Calculations with PBEsol in GPAW, made for one candidate at a time, are to find which of 12 crystals that contain lithium has a Debye temperature of 306.01 K, within 10.00 K.

The volume per atom of every candidate is known from previous calculations and is collected in the following table.

| candidate | structure | volume per atom (Å³) |
|---|---|---|
| LiInS2 | P3m1 | 22.5 |
| Li9BiSb2 | Immm | 17.7 |
| Na3Li3Sb2 | P-6m2 | 24.4 |
| LiSbS2 | P-3m1 | 20.1 |
| LiNbS3 | R-3 | 19.0 |
| Li6SeS2 | I4/mmm | 16.2 |
| Li2VCuS4 | P-42m | 23.3 |
| LiScS2 | R-3m | 17.3 |
| LiPb | P4/mmm | 21.7 |
| LiMg2AlSe4 | I-42m | 24.7 |
| LiInSe2 | P-4m2 | 25.7 |
| Li6IBrCl4 | Cmmm | 18.8 |

Previous results for crystals that contain lithium show volume per atom and Debye temperature mostly moving in opposite directions, those with a larger volume per atom having a lower Debye temperature. This guides the selection.

The first candidate is LiMg2AlSe4, whose Debye temperature comes out as 247.47 K. Since the value is too low, Li2VCuS4 is chosen next for its smaller volume per atom of 23.3 Å³. It yields 225.48 K. The value for Li2VCuS4 departs from the target, which the rule of thumb did not predict. The volume per atom is thus not all that counts, and the search proceeds. To raise the value, a crystal with a smaller volume per atom is needed. LiSbS2, with 20.1 Å³, gives 311.32 K. The result agrees with 306.01 K within the tolerance, which identifies this crystal as the one sought.